Target volume per atom for Al5Ni (C2/m) through adjustment of the strain along [100] under uniaxial stress

We want to find the strain along [100] under uniaxial stress at which Al5Ni (C2/m) has a volume per atom of 14.855 Å³, give or take 0.007 Å³. The runs use PBE in GPAW. Only the settings -4.5, -3, -1.5 and 0 % can be computed, and the search is restricted to these values.

The search begins at 0 %, with a result of 14.997 Å³.

The result so far is too high, and stretching a crystal usually gives it more volume. On that basis the search continues with −3 %, which returns 14.908 Å³.

Following a straight line through the last two runs leads to roughly −4.8 %. The closest available setting, −4.5 %, yields 14.855 Å³.

The result lies within the tolerance, which completes the search after three runs.